## Screening crystals that contain ruthenium for a set value of density of states near the Fermi level

The search concerns 8 crystals that contain ruthenium. The aim is to find one with a density of states near the Fermi level of 0.217 states/eV per atom ± 0.008 states/eV per atom, calculating the candidates one at a time with AM05 in Quantum ESPRESSO. The structures used here are those obtained by relaxation with r2SCAN.

The table gives the known mean atomic mass for every candidate.

| candidate | structure | mean atomic mass (u) |
|---|---|---|
| Sr2HfRuO6 | I4/m | 55.08 |
| TiRuBi2O6 | C2/m | 66.29 |
| RhRu9 | P-6m2 | 101.25 |
| RuB2 | Pmmn | 40.90 |
| TiRuSb2O6 | C2/m | 48.85 |
| Sr2RuSnO6 | I4/m | 49.10 |
| NiPd2RuSi4 | Pm | 60.62 |
| La2TiRuO6 | P4/mmm | 52.28 |

Earlier results for crystals that contain ruthenium show that those with a higher mean atomic mass mostly have a higher density of states near the Fermi level. This guides the choice. For the first candidate, La2TiRuO6, the calculated density of states near the Fermi level is 0.284 states/eV per atom. The result exceeds the target. The next candidate should have a lower mean atomic mass, and TiRuSb2O6, at 48.85 u, is chosen. It yields 0.245 states/eV per atom. To bring the value down, a candidate with a lower mean atomic mass is taken: RuB2, at 40.90 u. The result is 0.216 states/eV per atom. This crystal is the one sought, and the search ends.